On the share of Mn replaced by Re required for a chosen lattice parameter c in Mn3CdGe2 (P6/mmm)

The aim is to find the share of Mn replaced by Re at which Mn3CdGe2 (P6/mmm) has a lattice parameter c of 3.9599 Å, to within 0.0100 Å. Each run uses r2SCAN+rVV10 in the unnamed code. Calculations are available only at 0, 33.3, 50, 83.3 and 100 %.

Starting at 50 %, the calculation returns 3.9963 Å. The value is above the target, but the direction of change is not yet known. At 33.3 %, a second run gives 3.9346 Å. The results for 33.3 % and 50 %, two neighbouring settings, enclose the target of 3.9599 Å, yet neither is within the tolerance. No setting is found. The best available is 33.3 %, with 3.9346 Å. Linear interpolation between the two suggests about 40 %.